Pressure as a control on the basal-plane product of resistivity and mean free path of IrO2 (rutile)

At which pressure would the basal-plane product of resistivity and mean free path of IrO2 (rutile) come to 10.53 ×10⁻¹⁶ Ω m², within 0.01 ×10⁻¹⁶ Ω m²? We answered this with PBEsol runs in VASP. The search was limited to the settings for which runs were possible, namely 0, 1.5, 3 and 4.5 GPa.

The search began at 1.5 GPa, with a result of 10.59 ×10⁻¹⁶ Ω m². As the value was too high and the direction unclear, we made a second run at 0 GPa. The result was 10.64 ×10⁻¹⁶ Ω m². From a straight line through the last two points, the target lay at about 3.3 GPa. The run at 3 GPa, the nearest setting, gave 10.56 ×10⁻¹⁶ Ω m². Following a straight line through the previous two runs to about 4.1 GPa, we ran at the nearest setting, 4.5 GPa, and obtained 10.53 ×10⁻¹⁶ Ω m². The value was within the tolerance, which ended the search.

All runs are collected in the following table in the order they were carried out.

```
pressure (GPa),basal-plane product of resistivity and mean free path (×10⁻¹⁶ Ω m²)
1.5,10.59
0,10.64
3,10.56
4.5,10.53
```